We sought the shear strain between [100] and [001] at which the minimum direct gap of Al3Ga3AsP5 (P1) reaches 2.116 eV, within 0.020 eV, using HSE06@PBE calculations in GPAW 26.7.0. Structural relaxation had been carried out with PBE before the present calculations. Runs are available at 0, +1.5, +3 and +4.5 % and at no other settings.

At 0 %, the calculated value is 2.321 eV. Since the first run was made at an extreme setting and the value obtained was too high, the remaining settings all lie on one side. Of these, +1.5 % is the next, and it gives 2.233 eV. From the last two runs, a linear estimate puts the target at approximately +3.5 %. At +3 %, the closest available setting, the value is 2.109 eV. This meets the target within the tolerance, and the search is therefore complete.